Which of 11 crystals that contain cadmium reaches a mean nearest-neighbour distance of 2.492 Å, within 0.020 Å? We answer this with r2SCAN in the unnamed code, calculating one candidate at a time. The following table gives the known mean atomic mass for all candidates.

```
candidate           mean atomic mass (u)
Zn2Cd4PdPt (Pmm2)                  110.2
CdAu2GeSe4 (I-42m)                 111.9
CdCu2SiTe3Se (Cm)                   91.2
ZnAl3GaCdO8 (R3m)                   32.6
YCd4PO4 (P4/mmm)                    63.4
Zn2CdTe2Se (Cm)                     96.2
CdAgAuSiS4 (I-4)                    71.7
CaCd3F8 (Pm-3m)                     44.1
CdSe (wurtzite)                     95.7
Zn3CdTe4 (P6_3mc)                  102.4
MgCdTe2 (P-6m2)                     98.0
```

Earlier results for crystals that contain cadmium show that those with a higher mean atomic mass mostly have a larger mean nearest-neighbour distance. This guides the choice among the candidates.

1. For YCd4PO4, the first candidate, the calculation yields 2.321 Å.
2. That is too low, so the next candidate has a higher mean atomic mass: CdAgAuSiS4, at 71.7 u. It gives 2.291 Å.
3. With CdAgAuSiS4, the value moves away from the target, which shows that the mean atomic mass is not the only factor at work. Since the value is too low, we move to a higher mean atomic mass and calculate CdCu2SiTe3Se (91.2 u), which yields 2.484 Å.

This crystal reaches the target of 2.492 Å within the tolerance, and the search stops.